Aim: find which of 14 crystals that contain potassium has an effective hole mass of 1.59 mₑ, within 0.06 mₑ. The effective hole mass is calculated with GLLB-SC in GPAW, one candidate at a time. The crystal structures were relaxed beforehand with r2SCAN, a different method.

Table: minimum direct gap for each candidate, from earlier calculations.

| candidate | structure | minimum direct gap (eV) |
|---|---|---|
| KYSn2O6 | Amm2 | 4.2 |
| K2Hg3Ge2S8 | C2 | 3.3 |
| KTaO3 | Pnma | 4.3 |
| KPbBr3 | cubic perovskite | 2.9 |
| K2ZrO3 | Pnma | 7.6 |
| K3InF6 | Fm-3m | 10.2 |
| K3Cu3As2 | R-3m | 3.0 |
| K3Bi | Fm-3m | 1.9 |
| K3Sb | Fm-3m | 2.8 |
| KScHf2O6 | Amm2 | 6.8 |
| KBrO3 | R3m | 5.8 |
| K2TeBr6 | Fm-3m | 3.3 |
| KI | rock salt | 7.3 |
| KBr | rock salt | 8.5 |

Earlier data on crystals that contain potassium: minimum direct gap and effective hole mass mostly rise together. So a larger minimum direct gap points to a larger effective hole mass. This guides the selection.

Start with KYSn2O6. The run gives 1.83 mₑ. This is too high. The next choice is K2TeBr6, whose minimum direct gap is smaller, at 3.3 eV. It gives 1.62 mₑ. This crystal meets the target. The search is complete.